The question is which share of Cd replaced by Ca gives CdO (rock salt) a volume per atom of 12.882 Å³, within a tolerance of 0.030 Å³. Each step is a calculation with PBEsol, carried out in GPAW 26.7.0. Because runs can only be performed at 0, 25, 50 and 75 %, the question comes down to choosing among these settings.

A first calculation at 25 % yields 13.016 Å³. The result lies above the target. To find out which way to go, a second run is made at 75 %, and it gives 13.397 Å³. Fitting a straight line to the last two points puts the target near 7 %. At 0 %, the nearest setting available, the result is 12.866 Å³. This is within the tolerance of the target value, so no further runs are needed.